TaRuN2 (P-6): choosing the pressure to reach a target lattice parameter a

Using MACE-MPA-0 in MACE, we look for the pressure at which the lattice parameter a of TaRuN2 (P-6) equals 5.1411 Å to within 0.0030 Å. Keep in mind that calculations can be run only at 0, 1.5, 3 and 6 GPa, so the answer has to be one of these settings.

The search begins at 3 GPa, with a result of 5.1118 Å. The result so far is too low, and pressure usually shortens the lattice parameters. On that basis the search continues with 1.5 GPa, which returns 5.1249 Å. From the last two runs, a linear estimate gives about -0.4 GPa. At 0 GPa, the nearest available setting, the result is 5.1393 Å. With this result inside the tolerance, the search is complete. It took three runs in total.

The runs discussed above are listed in the table that follows, in the order they were performed.

| pressure (GPa) | a (Å) |
|---|---|
| 3 | 5.1118 |
| 1.5 | 5.1249 |
| 0 | 5.1393 |